Calculations with HSE06, performed in VASP, are used to determine the biaxial strain in its plane at which Sb4Se3S3 (single layer) attains a band gap of 1.467 eV, to within 0.009 eV. The structures used here are those obtained from a previous relaxation with PBE. The set of settings at which calculations were possible is limited to -1, 0, +1 and +2 %.

The starting point is 0 %, for which the calculation returns 1.608 eV.
Being too high, the first value calls for a second run, since the appropriate direction cannot be inferred from one result. At -1 %, the value is 1.647 eV.
This step proved to be in the wrong direction, and the next calculation is made on the other side, at +2 %. The value obtained is 1.468 eV.
This lies within the tolerance around the target of 1.467 eV, and the search ends after three runs.